We set out to find which of 14 crystals of space group I-4m2 has a Young's modulus of 37 GPa, within 8 GPa, calculating the Young's modulus with SevenNet-l3i5 in SevenNet 0.13.0 for one candidate at a time. Previous calculations provide the mean nearest-neighbour distance for all candidates, which are summarised in the table that follows.

| candidate | mean nearest-neighbour distance (Å) |
|---|---|
| WMoC | 2.1004 |
| HfNbO4 | 2.0650 |
| HfSi2SnO8 | 1.7224 |
| Hg5Te4Se | 2.8396 |
| ZnCd2Te3 | 2.7830 |
| Si3Ge5Sn2 | 2.4782 |
| GdFeCoGe2 | 2.4963 |
| CoNiPt2 | 2.6607 |
| Ti4PC | 2.1599 |
| Hf2TiNbN4 | 2.2141 |
| LaTaGe2O8 | 1.8576 |
| YTaSi2O8 | 1.7325 |
| ZrHfSiGeO8 | 1.7763 |
| HfGeO4 | 1.9506 |

The selection was guided by the trend seen earlier for crystals of space group I-4m2, in which a larger mean nearest-neighbour distance mostly comes with a lower Young's modulus. A first calculation, for CoNiPt2, yielded a Young's modulus of 203 GPa. The result was too high. We therefore chose a candidate with a larger mean nearest-neighbour distance, Hg5Te4Se with 2.8396 Å, and obtained 32 GPa. With this result the sought crystal had been found, and no further candidates were examined.